## Locating the share of Se replaced by S at which GeSe2 (Ibam) reaches a set volume per atom

The aim is to find the share of Se replaced by S at which GeSe2 (Ibam) has a volume per atom of 25.446 Å³, to within 0.200 Å³. Calculations use PBE+D3(BJ) in GPAW 26.7.0. We can run the calculation at 0, 25, 75 and 100 %, but not at any other setting.

We start at 100 % and obtain 25.120 Å³.

Run one was made at the edge of the available settings. Its value was too low, which leaves settings on one side only. Setting 75 % comes next and gives 25.931 Å³. Neither 75 % nor 100 % meets the tolerance, although the target of 25.446 Å³ lies between their results and the two settings are neighbours. The closest result is 25.120 Å³, from 100 %. Drawing a straight line between both results gives about 90 % for the target.